## Screening crystals of space group Pm-3m that contain carbon for a target elastic constant C11

The question is which of 9 crystals of space group Pm-3m that contain carbon reaches an elastic constant C11 of 345.06 GPa, within 10.00 GPa. We answer it by calculating one candidate after the other with SevenNet-l3i5 in SevenNet.

The formation energy of each candidate is known from earlier calculations and is listed below.

```
candidate  formation energy (eV/atom)
Ta3AlC                          -0.36
V4CN3                           -0.87
YC6                              1.55
NdNi3C                          -0.09
Nb4CN3                          -0.82
Ta4CN3                          -0.84
GaW3C                            0.25
Ti4C3N                          -1.17
W3SnC                            0.33
```

For crystals of space group Pm-3m that contain carbon, earlier results suggest that formation energy and elastic constant C11 mostly move in opposite directions. A candidate with a higher formation energy is therefore likely to have a lower elastic constant C11, and we choose accordingly. The search opens with Ti4C3N. Its elastic constant C11 is 493.78 GPa. This is too high, so we turn to a crystal with a higher formation energy: Ta3AlC, whose formation energy is -0.36 eV/atom. It gives 453.07 GPa. The value lies above the target. Moving to a higher formation energy, we calculate GaW3C, whose formation energy is 0.25 eV/atom, and get 350.03 GPa. This value is within the tolerance, so this crystal is the one we wanted.